One by one, 12 point defects in crystals that contain aluminium are calculated with PBE in VASP, with the goal of finding a maximum gap near the Fermi level of 0.996 eV within 0.030 eV.

For each candidate, the table below lists the distance to the site's neighbours obtained in earlier calculations.

| candidate | crystal structure | defect | mean distance to neighbours (Å) |
|---|---|---|---|
| AlCuS2 | I-42d | Ga-doped, cell of 32 atoms | 2.315 |
| Al3GaS6 | R3 | 16.7% P | 2.539 |
| ZnAl6SnN8 | Pm | C-doped, cell of 32 atoms | 2.006 |
| AlAs | zinc blende | C-doped, cell of 32 atoms | 2.010 |
| ScAlSb2 | R3m | Mg-doped, cell of 28 atoms | 2.850 |
| Ba2TaAlO6 | P4/mmm | Pb-doped, cell of 40 atoms | 2.339 |
| Al2InN3 | Cmc2_1 | Sn-doped, cell of 24 atoms | 2.152 |
| Al2AsP | P3m1 | Ge-doped, cell of 36 atoms | 2.501 |
| AlGa3As2P2 | Pmm2 | 16.7% Cd | 2.592 |
| GaAl3As4 | P-4m2 | Sn-doped, cell of 32 atoms | 2.697 |
| AlInCdO4 | Imma | Ga-doped, cell of 28 atoms | 1.977 |
| Al3GaIn2N6 | P31m | Si-doped, cell of 36 atoms | 1.828 |

Within point defects in crystals that contain aluminium, earlier results link a larger distance to the site's neighbours to a smaller maximum gap near the Fermi level in most cases, which offers a guide for the search.

1. The first candidate is C-doped ZnAl6SnN8, and its maximum gap near the Fermi level comes out as 2.240 eV.
2. As the value is too high, the next candidate should have a larger distance to the site's neighbours. For Mg-doped ScAlSb2, with 2.850 Å, the calculation gives 0.813 eV.
3. The last two results, joined by a straight line, point to a distance to the site's neighbours of about 2.742 Å. We take Sn-doped GaAl3As4, whose distance to the site's neighbours of 2.697 Å is closest, and obtain 0.984 eV.

This crystal is therefore the one being looked for, and the search stops.